Sought: a crystal among 11 crystals that contain antimony whose mean nearest-neighbour distance is 2.661 Å, within 0.030 Å. The mean nearest-neighbour distance is obtained with r2SCAN in VASP, for one candidate at a time.

The mean atomic mass of each candidate is already known and is listed below.

\begin{tabular}{lrr}
\hline
candidate & structure & mean atomic mass (u) \\
\hline
Ni6SbSe2 & I4mm & 70.2 \\
V3Rh12Sb & Im-3m & 94.3 \\
CuAg2Sb & Pmn2\_1 & 100.3 \\
AlGa3SbAs3 & Cm & 72.8 \\
Ga2InBi2Sb & P3m1 & 132.3 \\
BiSbO3 & R-3 & 75.7 \\
MgSiSbAs & I2\_12\_12\_1 & 62.3 \\
ScGeSnSb3Te8 & Pm & 115.9 \\
Ge4Bi3SbTe10 & Pm & 128.6 \\
Al3B3SbN5 & Amm2 & 25.4 \\
TiSb & zinc blende & 84.8 \\
\hline
\end{tabular}

Among crystals that contain antimony, a higher mean atomic mass has mostly been found together with a larger mean nearest-neighbour distance in earlier results, and the selection was guided accordingly. The first candidate is MgSiSbAs, and its mean nearest-neighbour distance comes out as 2.502 Å. Since the value is too low, a candidate with a higher mean atomic mass is chosen. BiSbO3 (75.7 u) gives 2.101 Å. For BiSbO3, the value moves away from the target, which shows that the mean atomic mass is not the only factor. The search is continued nonetheless. A crystal with a higher mean atomic mass is required, as the last value is too low. Ge4Bi3SbTe10, whose mean atomic mass is 128.6 u, yields 2.844 Å. A straight line through the last two results puts the target at a mean atomic mass of about 115.6 u. Of the remaining candidates, ScGeSnSb3Te8 comes closest with 115.9 u, and it gives 2.924 Å. Against expectation, ScGeSnSb3Te8 gives a value further from the target. The mean atomic mass thus does not account for everything, and further candidates are calculated. A crystal with a lower mean atomic mass is required, as the last value is too high. V3Rh12Sb, whose mean atomic mass is 94.3 u, yields 2.649 Å. The target 2.661 Å is thereby met, so this crystal was taken as the one looked for.